Which of 9 sheets that contain magnesium has an ionisation energy of 7.5 eV within 0.1 eV? Ionisation energy is calculated one candidate at a time with PW91 in GPAW. Known mean nearest-neighbour distances of the candidates, taken from earlier calculations, are listed below.

```
candidate  mean nearest-neighbour distance (Å)
MgCdCl4                                   2.56
MgCl2                                     2.52
Mg2PbBr6                                  2.74
Mg3Br4Cl2                                 2.60
Mg2SnBr6                                  2.73
Mg2GeBr6                                  2.71
Mg3Br5Cl                                  2.63
MgBr2                                     2.70
Mg3BrCl5                                  2.54
```

Among sheets that contain magnesium, those with a larger mean nearest-neighbour distance have mostly had a lower ionisation energy in earlier results, which guides the search. Starting with Mg2GeBr6: ionisation energy 6.6 eV. Since the target is undershot, the next candidate is Mg3Br4Cl2, whose mean nearest-neighbour distance is smaller at 2.60 Å, and it returns 7.7 eV. A straight line through the last two results gives a mean nearest-neighbour distance of about 2.62 Å. The nearest candidate left, Mg3Br5Cl with 2.63 Å, gives 7.5 eV. Close enough to 7.5 eV, so this is the crystal sought.